**Search among crystals of 5 elements for a crystal with a prescribed band gap**

To find a crystal among 11 crystals of 5 elements with a band gap of 0.844 eV (within 0.100 eV), candidates were calculated one after another at the rSCAN level using VASP 6.6.1. The geometries were taken from earlier relaxations performed with PBEsol.

The following table lists the mean atomic mass, already known, for each of the candidates.

| candidate | mean atomic mass (u) |
|---|---|
| Mg3ZnCd2Se3S3 (P31m) | 58 |
| ZnHgSeSO8 (Pm) | 42 |
| Ge2Pb2TeSe2S (P4/mmm) | 110 |
| Rb3Ga4TlTe4Se4 (C222) | 98 |
| CaNbSnPbO6 (F-43m) | 55 |
| Mg6Zn4CdHgO12 (P1) | 38 |
| Zr4TaNbW2C8 (P-1) | 69 |
| BaCaZrTiO6 (F-43m) | 41 |
| SrCaTiSnO6 (Pmmm) | 39 |
| AlGa3In2As5P (Cm) | 73 |
| SrEuAgAuAs2 (P3m1) | 116 |

In earlier results for crystals of 5 elements, crystals with a higher mean atomic mass mostly had a smaller band gap, which guides the selection here. Calculated first, Ge2Pb2TeSe2S has a band gap of 0.000 eV. As the result is too low, AlGa3In2As5P was taken next because of its lower mean atomic mass, 73 u, and it gives 0.829 eV. The search therefore ends with this crystal, which is the one that was sought.